# Lattice parameter c of ZrTaC2 (R-3m) as a function of share of Ta replaced by W

The aim is to find the share of Ta replaced by W at which the lattice parameter c of ZrTaC2 (R-3m) reaches 15.8810 Å, within 0.0030 Å. This is determined from r2SCAN calculations in the unnamed plane-wave code. The available settings are limited to 0, 6.25, 12.5 and 25 %.

The initial run is at 25 %. It gives 15.8714 Å. Starting from an extreme setting gave a value that is too low. That leaves settings on one side only, and the next run, with 12.5 %, gives 15.8870 Å. Between 12.5 % and 25 % no further setting is available, and the target of 15.8810 Å falls between their results. Neither is close enough. 12.5 % comes nearest with 15.8870 Å. A linear estimate puts the target at roughly 17.3 %.